## Searching among crystals that contain indium for a given band gap

One of 9 crystals that contain indium is wanted whose band gap is 0.47 eV within 0.09 eV. The band gap comes from optB86b-vdW runs in VASP 6.6.1, one crystal per run. Relaxation of the structures had been done earlier, with PBE. The mean atomic mass of each candidate is already known:

```
candidate,mean atomic mass (u)
In2Ge2O7 (C2/m),44.26
Sc3InO6 (R-3),34.57
InAsTeS2 (Imm2),76.29
Sc4InN5 (R-3m),36.47
KIn9Co2 (P6/mmm),99.20
InP (wurtzite),72.90
AlInO3 (R32),37.96
InAlN2 (I-42d),42.45
InTe (I4/mcm),121.21
```

Among crystals that contain indium, a higher mean atomic mass has mostly gone with a smaller band gap in earlier results, and the search uses this. The calculation for KIn9Co2, the first candidate, yields 0.00 eV. The value falls short of the target, so the next candidate has a lower mean atomic mass. InAsTeS2, at 76.29 u, gives 0.25 eV. Too low, so next comes a crystal with a lower mean atomic mass: InP, at 72.90 u. It gives 0.45 eV. That is the crystal sought. Search complete after three runs.